The task is to locate the strain along [0001] under uniaxial stress at which GaBP2 (R3m) reaches a mean nearest-neighbour distance of 2.086 Å, with a tolerance of 0.001 Å. Calculations were done with PBE in CP2K. Only the following settings can be checked: -1, -0.5, 0, +0.5 and +1 %.

Run 1 was made at −1 % and gave 2.076 Å. At this stage the value is too low. Given that stretching a crystal usually moves its atoms apart, 0 % is the setting to try. It returns 2.083 Å. The next setting comes from a straight line through the last two runs, which hits the target at roughly +0.43 %. Nearest available is +0.5 %, with 2.086 Å. Result within tolerance: +0.5 %, giving 2.086 Å. Runs made: three runs.